## Setting the isotopically pure lattice thermal conductivity at 300 K of BaF2 (fluorite) by adjusting the pressure

The task is to find the pressure at which BaF2 (fluorite) has an isotopically pure lattice thermal conductivity at 300 K of 9 W/(m K), to within 1 W/(m K). The isotopically pure lattice thermal conductivity at 300 K is calculated with PET-OMAD-S in UPET. Only the settings 0, 2.5, 5, 7.5 and 10 GPa are available for the runs, so the answer has to be one of these.

The first run, at 0 GPa, gives 5 W/(m K).

Next comes 2.5 GPa, which gives 9 W/(m K). It is chosen because the first run, made at the extreme setting, gave a value that was too low, so only settings on the opposite side are left to try. The search is therefore complete after two runs, with the result within the tolerance.